## Target degree of spin polarisation near the Fermi level within crystals that contain boron

Looking for a degree of spin polarisation near the Fermi level of 46 % within 2 % among 13 crystals that contain boron, calculating one candidate at a time with WC in FLEUR. Structures come from an earlier relaxation with PBE.

The mean atomic mass of each candidate is already known:

| candidate | mean atomic mass (u) |
|---|---|
| MnMoB2 (I4_1md) | 43 |
| Mn2AlB2 (Cmmm) | 32 |
| FeCoB2 (I-4m2) | 34 |
| FeCoNi2B2 (Fmm2) | 42 |
| FeNiB (Fmmm) | 42 |
| MnCoB2 (Amm2) | 34 |
| MnCoNi2B2 (Fmm2) | 42 |
| CoNi2PtB2 (Fmm2) | 66 |
| Fe3NiB4 (Pm) | 34 |
| Zr2FeB2 (P4/mbm) | 52 |
| FeNiB2 (I-4m2) | 34 |
| CoBC (P-6m2) | 27 |
| FeMoB2 (I4_1md) | 43 |

Earlier results for crystals that contain boron show that those with a higher mean atomic mass mostly have a lower degree of spin polarisation near the Fermi level, which helps pick the next candidate. The first run is Zr2FeB2, giving 1 %. Below target. Next is FeCoB2, with a lower mean atomic mass (34 u). Result: 47 %. So this crystal is the one the search was after. Done after two runs.